### Share of Si replaced by C as a control on the density of Si (diamond)

The task was to find the share of Si replaced by C that brought the density of Si (diamond) to 2.289 g/cm³, within 0.060 g/cm³. Calculations were done with Tersoff in LAMMPS. Runs were possible only at 0, 12.5, 62.5, 87.5 and 100 %.

At 12.5 %, the first result was 2.553 g/cm³. Too high, with no direction known from one run: the next run was at 62.5 % and gave 3.152 g/cm³.

Since the step had gone in the wrong direction, we tried 0 % on the other side and obtained 2.328 g/cm³. It was within the tolerance, so the search stopped there.